For YScAlN3 (P3m1), the biaxial strain in the (0001) plane was sought at which the mean nearest-neighbour distance equals 2.228 Å to within 0.001 Å, using Quantum ESPRESSO with PBEsol. The runs are restricted to the settings 0, +0.5, +1 and +1.5 %.

At 0 %, the first calculation yielded 2.209 Å. As the result is too low and stretching a crystal usually moves its atoms apart, the search was moved accordingly. With +1 %, 2.222 Å was obtained. A straight line through the last two runs reaches the target at about +1.46 %. The nearest available setting, +1.5 %, gave 2.228 Å. The required value of 2.228 Å is reproduced within the tolerance. No further settings were tried.

The following table collects every run described in this section, ordered as they were made.

```
strain (%)  mean nearest-neighbour distance (Å)
0                                         2.209
1                                         2.222
1.5                                       2.228
```